The question considered here is at which pressure the mean nearest-neighbour distance of Au5HCl4 (I4/mmm) reaches 2.215 Å, to within 0.001 Å. It is answered by calculations with rVV10 in the unnamed plane-wave code. It should be understood that results can be obtained solely at 0, 1.5, 3 and 4.5 GPa.

The first run, at 1.5 GPa, gives 2.224 Å. The next run uses 4.5 GPa and gives 2.207 Å. This setting was chosen because the value so far was too high, and pressure usually brings the atoms closer together. A linear estimate from the last two results places the target near 3.1 GPa. The run is therefore made at 3 GPa, the closest setting available, and yields 2.215 Å. This value lies within the tolerance, so no further runs are needed.

The runs described above are listed below in the order in which they were carried out.

<table>
<tr><th>pressure (GPa)</th><th>mean nearest-neighbour distance (Å)</th></tr>
<tr><td>1.5</td><td>2.224</td></tr>
<tr><td>4.5</td><td>2.207</td></tr>
<tr><td>3</td><td>2.215</td></tr>
</table>